### The estimated Vickers hardness of crystals of two elements: a screening study

Among 10 crystals of two elements, a crystal with an estimated Vickers hardness of 9.2 GPa, within 0.5 GPa, is sought. Each candidate is calculated in turn with AM05 using VASP. Previously calculated values of bulk modulus are as follows.

```
candidate	bulk modulus (GPa)
GaAs (zinc blende)	67
GaSb (zinc blende)	49
SnC (zinc blende)	136
GaP (wurtzite)	83
GaN (zinc blende)	186
GaN (wurtzite)	186
SiGe7 (P-43m)	69
SiC (zinc blende)	221
Si7Ge (P-43m)	90
AlN (zinc blende)	201
```

Earlier results for crystals of two elements show that a higher bulk modulus mostly comes with a higher estimated Vickers hardness. This trend guides the choice of candidates.

Candidate 1 is SiGe7, and the result is 7.5 GPa.

With the result too low, the search turns to a higher bulk modulus. GaP, with 83 GPa, gives 8.0 GPa.

Drawing a straight line through the two latest results gives a bulk modulus of roughly 117 GPa. Among the candidates left, SnC (136 GPa) is closest and gives 13.1 GPa.

A straight line through the last two results puts the target at a bulk modulus of about 95 GPa. Of the remaining candidates, Si7Ge comes nearest (90 GPa) and gives 9.2 GPa.

This matches the target within the tolerance, so this crystal is the one sought.